Search over 9 crystals that contain gallium for a formation energy of −1.33 eV/atom within 0.07 eV/atom. Method: PBE in VASP, one candidate per run. From earlier calculations, the candidates have the following mean nearest-neighbour distances.

| candidate | structure | mean nearest-neighbour distance (Å) |
|---|---|---|
| GaFeSb2O6 | R3 | 1.9526 |
| Al3Ga2Sb4As | R3m | 2.6277 |
| ScGaCu2O4 | P-31m | 1.9123 |
| Li2GaInO4 | C222_1 | 1.9209 |
| ZnGa2Ir2 | I4/mmm | 2.5990 |
| Al3GaSbAs2P | Cm | 2.4715 |
| GaIn3Bi2As2 | R3m | 2.7257 |
| La2ScGaO6 | P4/mmm | 2.1325 |
| Ga2InBP4 | P3m1 | 2.2642 |

Among crystals that contain gallium, a larger mean nearest-neighbour distance has mostly gone with a higher formation energy in earlier results, and the choice follows this.

For Ga2InBP4, tried first, the formation energy comes out at −0.10 eV/atom. Above the target, so a smaller mean nearest-neighbour distance is needed: ScGaCu2O4, at 1.9123 Å, gives −1.82 eV/atom. Linear estimate from the last two results: mean nearest-neighbour distance about 2.0126 Å. Closest remaining: GaFeSb2O6 at 1.9526 Å, result −1.34 eV/atom. So this crystal is the one sought.